This entry searches 12 crystals that contain barium for one with a formation energy of -2.166 eV/atom, allowing 0.100 eV/atom. I calculate candidates in turn with PBEsol, using CP2K. The following table shows the volume per atom of the candidates, as obtained in earlier calculations.

```
candidate,structure,volume per atom (Å³)
BaTiAg2Sb4,P4mm,25.61
BaZrSe3,P6_3/mmc,27.99
Ba3SrRu2O9,P-3m1,14.47
Ba2ZrTiO6,P4mm,13.98
BaAl4,I4/mmm,23.41
BaSr2Ti2SnO9,P3m1,12.84
BaCaSi4,P-3m1,22.58
Ba2CuTeSe6,I4/m,28.52
Ba2ZrHfO6,P4/mmm,14.63
Ba2Zr2Te3Se3,P-6m2,31.28
BaSr2CaSb2O,I4mm,31.13
Ba2VGaO6,Fm-3m,12.42
```

For crystals that contain barium, those whose volume per atom is larger have mostly had a formation energy that is higher as well, according to earlier results. That guides which candidate comes next. The calculation for BaZrSe3, the first candidate, gives -1.621 eV/atom. Too high, so I pick BaAl4, whose volume per atom is smaller at 23.41 Å³. Its result is -0.256 eV/atom. BaAl4 does not follow the rule of thumb: its result moved away from the target. So volume per atom is not the whole story. The search goes on. Since the value is too high, a smaller volume per atom is needed. Ba2VGaO6 has 12.42 Å³ and gives -2.565 eV/atom. A straight line through the last two results puts the target at a volume per atom of about 14.32 Å³. Of those left, Ba3SrRu2O9 comes nearest (14.47 Å³). It gives -2.116 eV/atom. With this, the crystal that meets the target of -2.166 eV/atom is found, and the search ends.